This search finds the biaxial strain in the (001) plane that gives YSc4N5 (C2/m) a volume per atom of 11.593 Å³, within 0.040 Å³. Each run is a PBEsol calculation in Quantum ESPRESSO 7.5. Calculations are available only at -2, -1, 0, +1 and +2 %.

At 0 %, the first run yields 11.784 Å³. The current value is too high, and stretching a crystal usually gives it more volume. This points to -1 % as the next setting. It gives 11.611 Å³. The result lies close enough to 11.593 Å³, within the tolerance, and the search is complete.